## The bulk modulus across crystals of space group P-3m1 that contain sulfur and the search for a chosen value

The aim is to identify, among 14 crystals of space group P-3m1 that contain sulfur, one with a bulk modulus of 47.07 GPa within 1.00 GPa, and to this end the candidates are calculated one at a time with rev-vdW-DF2 in VASP. As a starting point, the table below collects the volume per atom of each candidate, as obtained in earlier calculations.

```
candidate    volume per atom (Å³)
Mg2Ga2Te2S3                24.084
TiSeS                      19.977
ZrSeS                      23.766
Zr2SeS3                    23.151
ReSeS                      18.517
Mg2In2Te2S3                26.263
SnSeS                      24.628
Zr2Se3S                    24.538
Sr2MgS3                    23.729
HfSnSe2S2                  23.852
MgPb2S3                    23.394
TiTaS4                     18.867
Mg2Al2Te2S3                24.053
Zr2TiVS8                   20.148
```

Among crystals of space group P-3m1 that contain sulfur, a larger volume per atom has mostly gone together with a lower bulk modulus in earlier results, which provides a guide for the search.

Starting with TiSeS, the calculation gives a bulk modulus of 39.69 GPa.

With the value too low, the next choice is ReSeS, which has a smaller volume per atom of 18.517 Å³ and gives 47.05 GPa.

It follows that this is the crystal being looked for, found after two runs.